**Crystals that contain gallium with a given density**

This entry searches 11 crystals that contain gallium for a density of 5.34 g/cm³ within 0.10 g/cm³. Each candidate is calculated in turn with PBE+D3(BJ) in CP2K.

For every candidate the mean atomic mass is available beforehand:

| candidate | structure | mean atomic mass (u) |
|---|---|---|
| GaAs | wurtzite | 72.3 |
| GaB3P2N2 | Cm | 24.0 |
| GaSb2AsP2 | P3m1 | 75.0 |
| LuGaSn | Imma | 121.1 |
| AlGa2InAs3P | Pm | 67.1 |
| Al2GaInN4 | I-42m | 36.8 |
| GaN | zinc blende | 41.9 |
| AlGa3In2Sb2As4 | Cm | 84.1 |
| Al3GaC2O2 | Pm | 25.8 |
| Ga4Sb3As | Amm2 | 89.9 |
| GaInCu2O4 | P-3m1 | 47.0 |

Within crystals that contain gallium, earlier data link a higher mean atomic mass with a higher density in most cases. This guides the choice, and the rule is not applied beyond crystals that contain gallium.

GaSb2AsP2 comes first and gives 4.54 g/cm³. Too low: the search moves to a higher mean atomic mass, choosing Ga4Sb3As (89.9 u). The result is 5.40 g/cm³. This crystal is the one that was looked for. No further candidates are checked.